Step by step: reaching a chosen in-plane stress in SiGeO4 (P2_1/c) by changing the biaxial strain in the (010) plane

Our question is simple to state: what biaxial strain in the (010) plane brings the in-plane stress of SiGeO4 (P2_1/c) to −12.54 GPa, to within 1.00 GPa? Calculations with PET-MAD-S 1.6 in UPET will tell us. Runs are available at -2.4, -1.2, +1.2 and +2.4 % and at no other settings.

A first calculation at +2.4 % yields 11.94 GPa. Our current value is too high. Because more stretching needs more tensile stress, the next run uses −1.2 %, and the result is −6.05 GPa. A straight line through the last two runs reaches the target at about −2.5 %. The nearest available setting is −2.4 %, which gives −12.36 GPa. This lies within the tolerance, so we are done.